Controlling the band gap of ScGaIn2O6 (R3) through the biaxial strain in the (0001) plane

We searched for the biaxial strain in the (0001) plane that brought the band gap of ScGaIn2O6 (R3) to 2.474 eV, within 0.030 eV, using PBE calculations performed with VASP. The grid of settings comprised -3, -1.5, 0, +1.5 and +3 % only.

Starting at 0 %, we obtained 2.246 eV.

The result fell short of the target. With only one point available, the direction of change was unknown, and a further run at −1.5 % gave 2.367 eV.

The straight line through the previous two runs crossed the target at about −2.8 %. At −3 %, the setting nearest to this, the value was 2.455 eV.

This was within the tolerance, and the search ended.